A target formation energy among crystals of space group P4_2/nmc

This section searches 9 crystals of space group P4_2/nmc for one with a formation energy of −0.260 eV/atom, to within 0.040 eV/atom. Candidates are calculated one at a time with PBE+U in VASP. For all candidates the mean atomic mass is available in advance, as shown below.

| candidate | mean atomic mass (u) |
|---|---|
| Li4CoAg2O4 | 33.3 |
| EuRh4B4 | 67.4 |
| EuPd4C4 | 69.5 |
| GdCo4B4 | 48.5 |
| EuIr4P4 | 116.1 |
| Na6CoO4 | 23.7 |
| Li2FeCu4O4 | 35.3 |
| Tl6CoO4 | 122.7 |
| Li2CoAg4O4 | 51.7 |

Earlier results suggest a useful rule for crystals of space group P4_2/nmc: where the mean atomic mass is higher, the formation energy is mostly higher as well. The search followed this rule in choosing candidates. The search begins with Li2CoAg4O4, for which the calculation gives −0.841 eV/atom. This is too low, so a crystal with a higher mean atomic mass is tried next: EuPd4C4, whose mean atomic mass is 69.5 u. It gives 0.488 eV/atom. The last two results define a straight line that reaches the target at a mean atomic mass of about 59.5 u. Of the candidates not yet calculated, EuRh4B4 (67.4 u) is closest, and its result is −0.436 eV/atom. The search therefore ends here. Following the guiding rule and the values computed so far, a mean atomic mass between 67.4 u and 69.5 u would be expected for the crystal sought, although no untried candidate falls between these two values. The nearest result, against a target of −0.260 eV/atom, was −0.436 eV/atom for EuRh4B4.